Question: which of 13 crystals of space group P6/mmm has a density of 3.59 g/cm³, within 0.20 g/cm³? The density is calculated one candidate at a time with PBE in VASP. The mean atomic mass is already known for every candidate:

| candidate | mean atomic mass (u) |
|---|---|
| Cs2Zn | 110.40 |
| Y2S | 69.96 |
| Nd2WAs3 | 116.18 |
| Sc2Si3Se | 42.19 |
| NaWF3 | 52.76 |
| Si2NF2 | 21.63 |
| CsMg2Br2 | 68.27 |
| YTiTe3 | 103.91 |
| Sr4HfO | 90.83 |
| AlH3 | 7.50 |
| W2Cl3 | 94.81 |
| GaMo2 | 87.21 |
| NaGa2 | 54.15 |

For crystals of space group P6/mmm, earlier results link mean atomic mass and density: where the mean atomic mass is higher, the density is mostly higher as well. This sets the order of the search. Starting with Y2S: 4.79 g/cm³. To bring the value down, NaWF3 is chosen for its lower mean atomic mass (52.76 u). Result: 3.96 g/cm³. Linear estimate: target near mean atomic mass 45.09 u. Sc2Si3Se, at 42.19 u, is closest among those left and gives 3.72 g/cm³. This crystal matches the target within the tolerance, which ends the search after three runs.